Using PET-MAD-S 1.6 in UPET, the volume per atom is calculated for candidates from 14 crystals that contain lutetium in turn until one lies within 0.70 Å³ of 28.56 Å³.

The candidates and their known mean atomic mass are as follows.

| candidate | mean atomic mass (u) |
|---|---|
| BaLu2Ti (P-6m2) | 134 |
| Lu2O3 (R-3c) | 80 |
| LuAuPF (R3m) | 105 |
| NaLuS2 (R-3m) | 66 |
| LuYP4C4 (P4/m) | 44 |
| LuTe (rock salt) | 151 |
| LuScTa2Se8 (Cm) | 101 |
| LiLu4AlSe8 (F-43m) | 98 |
| LuIn2Ge (P4/mmm) | 119 |
| Lu6ZnGeC2 (P4/mmm) | 121 |
| LuCu2Si2 (I4/mmm) | 72 |
| LaLuAl2O6 (R32) | 46 |
| BaLu2Ta (P-6m2) | 167 |
| LuYB4C4 (P4/m) | 36 |

The choice is guided by earlier results for crystals that contain lutetium: a larger volume per atom is mostly found where the mean atomic mass is higher.

The first candidate is Lu2O3, with a volume per atom of 13.52 Å³.

The result is too low, so the next candidate has a higher mean atomic mass: BaLu2Ta, at 167 u. It gives 28.27 Å³.

The result matches the target of 28.56 Å³ within the tolerance, so this crystal is the one sought.